We search among 8 crystals of space group P4_2/mmc for one with a density of 1.434 g/cm³. A difference of 0.100 g/cm³ is allowed. Each candidate is calculated in turn with PBE in the unnamed plane-wave code.

For each candidate we already know the mean atomic mass:

| candidate | mean atomic mass (u) |
|---|---|
| As2Te | 92.5 |
| Be2Al | 15.0 |
| AlGaN | 36.9 |
| Ca2ScC | 34.3 |
| KCl | 37.3 |
| S | 32.1 |
| BeGe2 | 51.4 |
| YGaS | 63.6 |

We choose the next candidate with a rule from earlier results. For crystals of space group P4_2/mmc, the density is mostly higher when the mean atomic mass is higher.

Our first choice is BeGe2. The calculated density is 2.871 g/cm³.

This lies above the target. So we move to a lower mean atomic mass. S has 32.1 u and gives 1.498 g/cm³.

So this is the crystal we were looking for.